Which of 8 crystals of four elements has an elastic constant C13 of 21 GPa, within 1 GPa? To find out, we calculate the elastic constant C13 for one candidate after another with PET-MAD-S 1.6+D3(BJ) in UPET. From previous calculations we already know the volume per atom of each candidate. These values are listed here.

```
candidate            volume per atom (Å³)
YAlGaN3 (P3m1)                      10.57
ZrHfSe2S2 (P3m1)                    23.82
AlTlAsP (P3m1)                      24.82
SrCaI2F2 (R-3m)                     27.44
GaInSeS (P-6m2)                     25.08
Ga3SbAsP (P3m1)                     23.48
ZnInAsSe (R3m)                      25.38
Na4SrTe2F2 (P4/mmm)                 29.72
```

To pick candidates, we rely on what earlier results for crystals of four elements show: those with a larger volume per atom mostly have a lower elastic constant C13. Starting with AlTlAsP, the elastic constant C13 is 35 GPa. That is too high, so a crystal with a larger volume per atom is next: SrCaI2F2, whose volume per atom is 27.44 Å³. It gives 10 GPa. Fitting a straight line through the two most recent results gives a volume per atom of about 26.29 Å³, and the nearest remaining candidate, ZnInAsSe at 25.38 Å³, yields 35 GPa. The search ends here without a match. Going by the results so far and the rule that guided the search, the crystal we are after should have a volume per atom between 25.38 Å³ and 27.44 Å³, but none of the candidates we have not yet tried falls in that range. The closest result came from SrCaI2F2, at 10 GPa.